Worked exercise: searching elemental crystals for a given Fermi velocity

Our target is a Fermi velocity of 14.18 ×10⁵ m/s, with a tolerance of 0.40 ×10⁵ m/s. The candidates are 11 elemental crystals. We compute their Fermi velocities one by one with PBE+D2 in Quantum ESPRESSO.

Earlier calculations give the mean nearest-neighbour distance of each candidate. The table below lists these values.

| candidate | mean nearest-neighbour distance (Å) |
|---|---|
| Ru (hcp) | 2.632 |
| Ag (P6_3/mmc) | 2.917 |
| Ni (fcc) | 2.446 |
| Sn (bcc) | 3.295 |
| Co (hcp) | 2.437 |
| Se (Pm-3m) | 2.797 |
| Se (C2/m) | 2.663 |
| Sn (I4_1/amd) | 3.001 |
| Ag (fcc) | 2.906 |
| Co (fcc) | 2.453 |
| Tc (hcp) | 2.684 |

For elemental crystals, earlier results link the mean nearest-neighbour distance to the Fermi velocity. A larger mean nearest-neighbour distance mostly comes with a higher Fermi velocity. The search follows this trend.

The first candidate is Ru. Its Fermi velocity comes out as 6.63 ×10⁵ m/s.

The result falls short of the target. The next candidate should have a larger mean nearest-neighbour distance. We take Sn (I4_1/amd), whose mean nearest-neighbour distance is 3.001 Å, and obtain 12.60 ×10⁵ m/s.

That value is too low. A larger mean nearest-neighbour distance should help, so we try Sn (bcc) (3.295 Å). The result is 14.32 ×10⁵ m/s.

The result agrees with the target 14.18 ×10⁵ m/s within the tolerance. The search ends with this crystal after three runs.